Here is how I found the strain along [010] under uniaxial stress at which WMo3S8 (Cm) has a volume per atom of 17.284 Å³, to within 0.020 Å³. All runs were done with vdW-DF-cx in SIESTA. Bear in mind that the calculations can be set up at -2, -1, 0, +1 and +2 % and at no other settings.

I started at 0 % and got 17.493 Å³. The value so far was too high, and since stretching a crystal usually gives it more volume, the next setting had to lie on the side that corrects this. I chose -2 %, which gave 17.296 Å³. Since this lies within the tolerance, the search was complete after two runs.